The target is a volume per atom of 13.569 Å³ for WO3 (P4/nmm), with a tolerance of 0.030 Å³. The setting varied is biaxial strain in the (001) plane. Each run is an LDA calculation in VASP 6.6.1. Calculations can be run at -1.6, -0.8, 0, +0.8 and +1.6 % and at no other settings.

The search starts at 0 %. The result there is 13.684 Å³.

The last result was too high. The choice of the next setting follows from the fact that stretching a crystal usually gives it more volume. That setting is -0.8 %. It yields 13.549 Å³. The search ends here, after two runs. The result is within the tolerance.